The search determines the biaxial strain in the (0001) plane at which the strain normal to the plane of MgZn3O4 (P3m1) reaches −1.147 % to within 0.100 %, using PET-MAD-S 1.6 calculations in UPET. The runs are restricted to -1, -0.5, +0.5 and +1 %.

Run one, at −1 %, gives 1.017 %. With the current value too high, the search moves to −0.5 %, because a crystal that is stretched in a plane usually gets thinner across it. This setting gives 0.515 %. A straight line through the last two runs reaches the target at about +1.16 %, and the nearest available setting, +1 %, gives −1.078 %. As this lies within the tolerance, no further runs are needed. The search took three runs.

The following table lists all runs in chronological order.

\begin{tabular}{lr}
\hline
strain (\%) & normal strain (\%) \\
\hline
-1 & 1.017 \\
-0.5 & 0.515 \\
1 & -1.078 \\
\hline
\end{tabular}